Selecting among films that contain silicon by minimum direct gap

The candidates are 10 films that contain silicon, and the target is a minimum direct gap of 1.65 eV, within 0.10 eV. Calculations with PBEsol in VASP 6.6.1 treat them one at a time. For each candidate, the mean nearest-neighbour distance is known from earlier calculations and appears in the following table.

| candidate | crystal structure | film | mean nearest-neighbour distance (Å) |
|---|---|---|---|
| BeSiAs2(110) | I-42d | 11.3 Å | 2.258 |
| Li2SiO3(110) | Cmc2_1 | 9.3 Å | 1.702 |
| Si2GeSnC2(010) | Cm | 3.4 Å | 1.927 |
| Si2Ge2SnC(100) | Imm2 | 3.6 Å | 2.128 |
| MgSiAs2(110) | I-42d | 6.3 Å | 2.388 |
| Al2Ga2SiO8(001) | C2/m | 7.4 Å | 1.800 |
| Si2CN4(100) | Aea2 | 13.8 Å | 1.486 |
| SiGeN2O(001) | P2_1 | 4.8 Å | 1.705 |
| HfSiC2(11-20) | P3m1 | 10.1 Å | 1.908 |
| Si4F(111) | – | 13 Å, H-capped, F at the surface | 2.057 |

Among films that contain silicon, a larger mean nearest-neighbour distance mostly goes with a smaller minimum direct gap, according to earlier results. The search uses this trend to pick the next candidate. The search opens with Si2Ge2SnC(100), at 0.84 eV. The value is too low, which points to a smaller mean nearest-neighbour distance. The next candidate, Si2GeSnC2(010) at 1.927 Å, gives 1.48 eV. A straight line through the last two results puts the target at a mean nearest-neighbour distance of about 1.874 Å. Of the remaining candidates, HfSiC2(11-20) comes nearest with 1.908 Å and gives 1.38 eV. The step to HfSiC2(11-20) led away from the target, against the rule of thumb, so the mean nearest-neighbour distance cannot be the whole story. The search carries on. Since the result falls short of the target, the next choice is Al2Ga2SiO8(001), whose mean nearest-neighbour distance of 1.800 Å is smaller. It yields 1.67 eV. This is the crystal sought, and the search ends.